Which of 10 crystals of three elements has a maximum atomic spin moment of 6.95 μB, within 0.20 μB? We calculate the maximum atomic spin moment with PBE+U in VASP, one candidate at a time.

Previous calculations supply the volume per atom for all candidates, which the table shows.

\begin{tabular}{lrr}
\hline
candidate & structure & volume per atom (Å³) \\
\hline
Co4B6O13 & I-43m & 9.3 \\
EuRuGe2 & Pnma & 20.9 \\
V3Pb2O9 & Cc & 14.4 \\
MnAl4O7 & C2/c & 12.1 \\
GdAl3B3 & P6\_3/mmc & 15.0 \\
FeReO4 & C2/m & 11.0 \\
TiFe5O8 & R-3m & 11.3 \\
Eu4Ga16Rh3 & P4/mmm & 19.6 \\
Cr4Tl2O9 & P-3c1 & 11.8 \\
Y3CoO6 & Cmc2\_1 & 13.5 \\
\hline
\end{tabular}

The choice follows a trend seen in earlier results for crystals of three elements. Those with a larger volume per atom mostly have a larger maximum atomic spin moment.

The first candidate is MnAl4O7. It gives 4.64 μB. Since the value lies below the target, we move to a larger volume per atom and take GdAl3B3, at 15.0 Å³. It yields 6.90 μB. With this crystal the search is complete after two runs, since it is the one we are looking for.